Worked exercise: using r2SCAN+D3(BJ) in VASP 6.6.1, determine the biaxial strain in the (0001) plane for which the density of Nb2WMoS8 (P3m1) equals 5.27 g/cm³ to within 0.01 g/cm³. It should be borne in mind that the computations are limited to 0, +1, +2 and +3 %.

Starting at 0 %, the result is 5.36 g/cm³. It is known that stretching a crystal usually lowers its density. With the present result too high, that points us towards +1 %, and the calculation there gives 5.27 g/cm³. This lies within the tolerance, so we are finished after two runs.